## A search over crystals that contain oxygen for a chosen density

We search 13 crystals that contain oxygen for a density of 3.812 g/cm³, allowing a deviation of 0.200 g/cm³. The calculations, one candidate at a time, use PBEsol in VASP.

Below you find the mean atomic mass of each candidate, taken as known before the search starts.

```json
[
  {"candidate": "ScAlSb2O6", "structure": "R3m", "mean atomic mass (u)": 41},
  {"candidate": "BaHfCoO4", "structure": "I4mm", "mean atomic mass (u)": 63},
  {"candidate": "WSeO6", "structure": "P4/mmm", "mean atomic mass (u)": 45},
  {"candidate": "GeSn3O8", "structure": "P2", "mean atomic mass (u)": 46},
  {"candidate": "BaSrTiO4", "structure": "I4mm", "mean atomic mass (u)": 48},
  {"candidate": "ZrMo2O8", "structure": "C2/m", "mean atomic mass (u)": 37},
  {"candidate": "La2MgBiO6", "structure": "R-3", "mean atomic mass (u)": 61},
  {"candidate": "VCrO4", "structure": "Cmmm", "mean atomic mass (u)": 28},
  {"candidate": "MgZnSiO4", "structure": "I2_12_12_1", "mean atomic mass (u)": 26},
  {"candidate": "Li4GeSn3N4O4", "structure": "P1", "mean atomic mass (u)": 36},
  {"candidate": "TaFeSnPbO6", "structure": "F-43m", "mean atomic mass (u)": 66},
  {"candidate": "BaSnO3", "structure": "cubic perovskite", "mean atomic mass (u)": 61},
  {"candidate": "CuH2SO5", "structure": "P-1", "mean atomic mass (u)": 20}
]
```

For crystals that contain oxygen, earlier results suggest that a higher mean atomic mass mostly goes with a higher density. This trend helps us decide which candidate to try next.

Our first choice is ScAlSb2O6. Its density is 5.333 g/cm³.

The result lies above the target. Following the rule of thumb, we pick a crystal whose mean atomic mass is lower, namely VCrO4 (28 u), and obtain 4.871 g/cm³.

Too high. A crystal with a lower mean atomic mass should bring us closer, so we try CuH2SO5 with 20 u, which gives 3.326 g/cm³.

From the last two results, a linear estimate gives a mean atomic mass of roughly 23 u. Among the candidates left, MgZnSiO4 is nearest with 26 u. The result is 3.804 g/cm³.

The search among the crystals is complete, since this one meets the target of 3.812 g/cm³.